**Locating a target minimum direct gap among crystals that contain lithium**

Which of 12 crystals that contain lithium has a minimum direct gap of 5.44 eV, within 0.20 eV? The minimum direct gap is calculated with LAK in VASP for one candidate at a time. The structures entering these calculations are those obtained earlier by relaxation with r2SCAN. The following table gives the known mean atomic mass of every candidate.

\begin{tabular}{lrr}
\hline
candidate & structure & mean atomic mass (u) \\
\hline
KLiSn4Br10 & I422 & 82.49 \\
KLiSn4Cl10 & I422 & 54.71 \\
LiCl & rock salt & 21.20 \\
Li2BiSbO6 & P4/m & 44.06 \\
KLiSn4I10 & I422 & 111.87 \\
LiInGe & half-Heusler & 64.80 \\
Li5Cl2F3 & R-3m & 16.26 \\
Li2AgSbBr6 & Fm-3m & 72.29 \\
KLiTa2O6 & R3m & 50.39 \\
SrLi2Ta2O7 & I4/mmm & 47.95 \\
LiBiO2 & R-3m & 61.98 \\
LiAlO2 & P3m1 & 16.48 \\
\hline
\end{tabular}

Since earlier results for crystals that contain lithium mostly pair a higher mean atomic mass with a smaller minimum direct gap, the candidates are chosen accordingly.

The calculation for the first candidate, Li2BiSbO6, yields 1.28 eV. Since the value is too low, Li5Cl2F3 is chosen next for its lower mean atomic mass of 16.26 u. It yields 5.48 eV. The search ends with Li5Cl2F3, whose value of 5.48 eV lies within the tolerance, after two runs.